# Searching among films that contain magnesium for a given ionisation energy

Using SCAN in VASP, we calculate the ionisation energy of 9 films that contain magnesium one at a time until one reaches 5.495 eV, within 0.100 eV. The crystal structures had been relaxed beforehand with a different method, PBEsol. From earlier calculations, the band gap of each candidate is already known, and the values are listed below.

```json
[
  {"candidate": "Mg3H2Cl4(100)", "crystal structure": "–", "film": "7 Å, Cl at the surface", "band gap (eV)": 5.049},
  {"candidate": "Mg2Ge(111)", "crystal structure": "antifluorite", "film": "11.0 Å", "band gap (eV)": 0.761},
  {"candidate": "MgSnO3(0001)", "crystal structure": "R-3", "film": "18.8 Å", "band gap (eV)": 3.467},
  {"candidate": "MgPbO3(11-20)", "crystal structure": "R3c", "film": "10.8 Å", "band gap (eV)": 1.095},
  {"candidate": "Mg2AsCl(11-20)", "crystal structure": "R3m", "film": "10.9 Å", "band gap (eV)": 1.161},
  {"candidate": "MgTa2O6(001)", "crystal structure": "P4_2/mnm", "film": "18.4 Å", "band gap (eV)": 3.051},
  {"candidate": "MgWO4(110)", "crystal structure": "I4_1/amd", "film": "4.8 Å", "band gap (eV)": 3.986},
  {"candidate": "MgGeAs2(010)", "crystal structure": "Pna2_1", "film": "12.6 Å", "band gap (eV)": 1.251},
  {"candidate": "Mg2OsH6(111)", "crystal structure": "Fm-3m", "film": "3.8 Å", "band gap (eV)": 4.231}
]
```

For films that contain magnesium, earlier results indicate that the band gap and the ionisation energy mostly rise together, with a larger band gap going with a higher ionisation energy. We let this guide the search. Beginning with MgSnO3(0001), we find an ionisation energy of 6.502 eV. That is too high, so the next candidate should have a smaller band gap: MgTa2O6(001), with 3.051 eV, which gives 7.801 eV. The result for MgTa2O6(001) does not follow the expected trend and lies further from the target. So the band gap is not all that counts, and the search goes on. Since the result is above the target, we turn to a crystal with a smaller band gap, namely Mg2Ge(111) (0.761 eV). It gives 3.362 eV. Since the result is below the target, we turn to a crystal with a larger band gap, namely MgGeAs2(010) (1.251 eV). It gives 5.416 eV. We have therefore found the crystal in question and can stop here.